Question: at which biaxial strain in the (0001) plane does the volume per atom of AlInAsP (R3m) reach 23.961 Å³, within 0.040 Å³? Calculations with GFN1-xTB in tblite 0.8.0 are used to find out. We can set up runs at 0, +1, +2 and +3 % and at no other setting.

Starting at +2 %, the calculation gives 24.221 Å³. Stretching a crystal usually gives it more volume. With the value too high, that points to +1 % as the next setting. Result: 23.947 Å³. This meets the target of 23.961 Å³. Search ends. Between the runs, the exact value of 23.961 Å³ would be hit at roughly +1.05 %.